The aim is to find which of 12 crystals that contain antimony has a mean nearest-neighbour distance of 2.6972 Å, within 0.0200 Å. The mean nearest-neighbour distance is calculated for one candidate at a time with LDA in Quantum ESPRESSO 7.5. Each candidate's mean atomic mass is known beforehand and is given in the table below.

| candidate | structure | mean atomic mass (u) |
|---|---|---|
| GaAlSb2 | P-4m2 | 85.1 |
| Al3Ga3Sb5P | P3m1 | 77.5 |
| ScNiSb | half-Heusler | 75.1 |
| BSb | P6_3/mmc | 66.3 |
| Al4SbAs2P | Pm | 51.3 |
| Al2SbAs | Pmn2_1 | 62.7 |
| Ba2Mg4SbAs3 | Cm | 71.8 |
| PtSb4 | Ccce | 136.4 |
| GaInSb2 | P-4m2 | 107.0 |
| ZrCoSb | half-Heusler | 90.6 |
| Ni6SbSe2 | I4mm | 70.2 |
| MgPdSb | half-Heusler | 84.2 |

The choice is guided by earlier results for crystals that contain antimony: a larger mean nearest-neighbour distance is mostly found where the mean atomic mass is higher.

The search starts with Al4SbAs2P, which gives 2.4274 Å.

Below target. Next is MgPdSb, chosen for its higher mean atomic mass (84.2 u), with the result 2.6880 Å.

This crystal is the one that was looked for, and the search ends here.